The question addressed here is the share of Ga replaced by In needed for the volume per atom of Al2Ga3N5 (Cm) to reach 12.024 Å³ within 0.100 Å³. It is answered by PBEsol calculations run in VASP. Calculations are available only at 0, 33.3, 66.7 and 100 %.

Beginning at 100 %, the calculation returns 13.265 Å³. A value that is too high at the extreme setting of the range leaves only one direction open. The search continued with 33.3 % and obtained 11.712 Å³. The runs at 33.3 % and 100 % fall on either side of the target. A run at 66.7 %, between the two, gives 12.446 Å³. No available setting meets the tolerance. The results for 33.3 % and 66.7 %, which are neighbours, bracket the target of 12.024 Å³ without reaching it. Of the two, 33.3 % comes closest at 11.712 Å³. Linear interpolation places the target at about 47 %.

The following table summarises every run discussed above, listed in the order of execution.

| share replaced (%) | volume per atom (Å³) |
|---|---|
| 100 | 13.265 |
| 33.3 | 11.712 |
| 66.7 | 12.446 |